For MgZn4O5 (I-4m2), which biaxial strain in the (110) plane gives a mean nearest-neighbour distance of 1.9754 Å within 0.0004 Å? Calculations with PBEsol in VASP 6.6.1 decide. Runs can be made only at 0, +1, +2 and +3 %.

The first run is at +3 % and gives 1.9812 Å. It is known that stretching a crystal usually moves its atoms apart. With the value too high, the search moves to +2 %, which gives 1.9784 Å. By a straight line through the last two points, the target lies at about +0.9 %. Next run at +1 %, the nearest possible setting, gives 1.9754 Å. That meets the target of 1.9754 Å within the tolerance, so no further run is needed.